The question was at which pressure the volume per atom of Y2Al3BN6 (Cm) would come to 11.782 Å³, with a tolerance of 0.030 Å³. Calculations with PET-OMat-S+D3(BJ) in UPET 0.3.1 were used to answer it. Runs were limited to 0, 1.5, 3, 4.5 and 6 GPa, and the answer was sought among these settings only.

A first run was made at 0 GPa. It gave 12.063 Å³. The result was too high, and it is known that pressure lowers the volume per atom. The search therefore moved to 3 GPa, which gave 11.780 Å³. The value fell within the tolerance around the target of 11.782 Å³, which ended the search.